For GaAsP2Se6 (P2_1), we search for the biaxial strain in the (100) plane that brings the minimum direct gap to 0.378 eV, accepting any result within 0.008 eV. All runs use PBEsol in Quantum ESPRESSO. Runs are available at -2, -1, 0, +1 and +2 % and at no other settings.

The search opens with a run at 0 %, which gives 0.443 eV. The value lies above the target. One point does not show the direction of change, so we try −1 % next and get 0.397 eV. The result moved the right way but is still short of the target, so we go on to −2 %, which gives 0.376 eV. This is within the tolerance, so the search is complete.

Each of the runs above appears in the table below, in the order it was made.

| strain (%) | minimum direct gap (eV) |
|---|---|
| 0 | 0.443 |
| −1 | 0.397 |
| −2 | 0.376 |